Find which of 14 crystals that contain scandium has a volume per atom within 0.300 Å³ of 21.881 Å³. Each candidate is calculated in turn, using PBE+D3(BJ) in GPAW 26.7.0.

For every candidate the mean atomic mass is known in advance:

| candidate | mean atomic mass (u) |
|---|---|
| ScSbTe2S (R3m) | 90.8 |
| ScSb3Te4Se2 (Pm) | 107.9 |
| ScNbSb2Cl2 (P-6m2) | 75.4 |
| ScSbTe2Se (P2_1/m) | 100.2 |
| Sc2Sb2Te3S3 (C2/m) | 81.2 |
| ScGaS3 (P3m1) | 42.2 |
| YScCl6 (R3) | 43.3 |
| Sc2Sb2Te5Se (Cm) | 105.0 |
| ScTaCl8 (P2) | 51.0 |
| ScCuCl4 (P2/m) | 41.7 |
| ScCuBr2Cl2 (Cm) | 56.5 |
| Sc2SeS2 (P-3m1) | 46.6 |
| ScVTe4 (P-6m2) | 101.0 |
| ScIn2BiP2 (P-6m2) | 90.9 |

Among crystals that contain scandium, a higher mean atomic mass has mostly gone with a larger volume per atom in earlier results, and we use this to choose.

We begin with ScVTe4, which gives 25.969 Å³. The result is too high, so a crystal with a lower mean atomic mass comes next: ScCuBr2Cl2, with a mean atomic mass of 56.5 u. It gives 24.550 Å³. Too high. We therefore take ScCuCl4, whose mean atomic mass is lower (41.7 u), and obtain 22.059 Å³. This is the crystal we were looking for, so the search ends here.